Which pressure brings the mean nearest-neighbour distance of Si (diamond) to a set value

Using PET-OMAD-S in UPET 0.3.1, we calculate the mean nearest-neighbour distance of Si (diamond) at several values of the pressure until it reaches 2.3364 Å, within 0.0030 Å. Calculations are available only at 0, 2, 4, 6 and 8 GPa, so the answer has to be chosen from among these settings.

Starting at 0 GPa, the result is 2.3529 Å. As the value we have is too high, we use the fact that pressure usually brings the atoms closer together to decide where to go next. This points to 2 GPa, for which the calculation gives 2.3359 Å. That is close enough to the target, and the search is complete after two runs.